## Target longitudinal speed of sound in crystals of three elements

Using MACE-MPA-0 in MACE, the longitudinal speed of sound is calculated for candidates from 9 crystals of three elements in turn until one lies within 0.10 km/s of 6.66 km/s. For each candidate, the mean atomic mass is available in advance:

| candidate | structure | mean atomic mass (u) |
|---|---|---|
| NaNbO3 | cubic perovskite | 32.8 |
| MnCoNi6 | Pmm2 | 58.3 |
| ZnCuO2 | R3m | 40.2 |
| TaAl4W | Imma | 78.8 |
| Pd3PtSi4 | R3 | 78.3 |
| NbPO5 | P4/nmm | 29.1 |
| In6As5P | Cm | 91.2 |
| Cd4SnS5 | R-3m | 72.9 |
| Ti2CuW2 | Cm | 105.4 |

The candidates are crystals of three elements. For such crystals of three elements, earlier results link a higher mean atomic mass with a lower longitudinal speed of sound in most cases. The choice relies on this link.

For the first candidate, Pd3PtSi4, the longitudinal speed of sound comes out as 3.94 km/s. The result is too low, so the next candidate has a lower mean atomic mass: NbPO5, at 29.1 u. It gives 6.60 km/s. With this result the target of 6.66 km/s is met, and the search stops after two runs.